Using UPET 0.3.1 and PET-OMat-S, we sought the share of Ga replaced by In at which the lattice parameter c of AlGa3P4 (Pmm2) comes to 5.74 Å, with a tolerance of 0.03 Å. The calculations are limited to 0, 33.3, 50, 83.3 and 100 %.

A first calculation at 100 % yields 5.84 Å. With the first run at an extreme setting and its value too high, the search can only continue to one side. 50 % gives 5.65 Å.

From a straight line through the last two runs, the estimate is 74 %. The run at 83.3 %, nearest to it, gives 5.79 Å. Neither 50 % nor 83.3 %, which are neighbours among the available settings, gives a result within tolerance, although 5.74 Å lies between the two. The nearest result is 5.79 Å, from 83.3 %. Interpolating linearly gives about 71 %.